For Ti5Te4 (I4/m), the question was which pressure would bring the density of states near the Fermi level to 0.75 states/eV per atom, within 0.01 states/eV per atom. Runs with PBE in VASP 6.6.1 were made to settle it. Runs could be carried out only at 0, 2, 4 and 8 GPa, so the search was restricted to these settings.

The search started with a run at 8 GPa, which gave 0.68 states/eV per atom. With the first run at the end of the available range and its result too low, every remaining candidate lay on one side. We took 2 GPa next and obtained 0.75 states/eV per atom. This was within the tolerance of the target, and the search ended after two runs.